This section looks for the share of Si replaced by Ga that gives SiGe (zinc blende) a lattice parameter a of 5.633 Å, allowing a tolerance of 0.001 Å. The calculations were carried out with PBE in GPAW. Only a fixed set of settings was available for the calculations, namely 0, 3.7, 6.25 and 12.5 %, so the answer has to be one of these.

Starting at 6.25 % gives a value of 5.622 Å. The result is too low, and a second point is needed to know which way to go. At 12.5 % the value is 5.633 Å. This lies close enough to the target of 5.633 Å, and the search was therefore stopped after two runs.